This entry determines, by PBE calculations in VASP 6.6.1, the biaxial strain in the (010) plane at which HfO2 (Pnma) attains a static permittivity of 35.33 within 0.50. I can only run calculations at the following settings: -2, -1, 0, +1 and +2 %.

A first calculation at −2 % yields 25.24. The first run used a setting at one end of the available range, and its result was too low. Only the settings on one side of it are left, so I run −1 % next. It gives 26.59.

The direction was right but the step too short. At +1 %, further on, the result is 31.32. A linear estimate from the last two runs puts the target near +2.7 %. I run at +2 %, the closest available setting, and get 35.47. With this value inside the tolerance, the search is complete after four runs.